This section reports on a search for the pressure at which TaN (WC type) attains a lattice parameter a of 2.8948 Å, with a tolerance of 0.0020 Å. All runs use MS2 in VASP. Runs are possible at 0, 3, 6 and 12 GPa and at no other settings.

The initial run was made at 0 GPa and produced 2.9271 Å. The value obtained so far is too high. Since pressure usually shortens the lattice parameters, the next run was made at 6 GPa, which gives 2.9107 Å. A linear estimate from the last two results places the target at about 11.8 GPa. The run was made at 12 GPa, the closest setting available, and yielded 2.8954 Å. This lies within the tolerance of the target, and the search is concluded after three runs.

The following table records each of these runs in the sequence in which it was performed.

| pressure (GPa) | a (Å) |
|---|---|
| 0 | 2.9271 |
| 6 | 2.9107 |
| 12 | 2.8954 |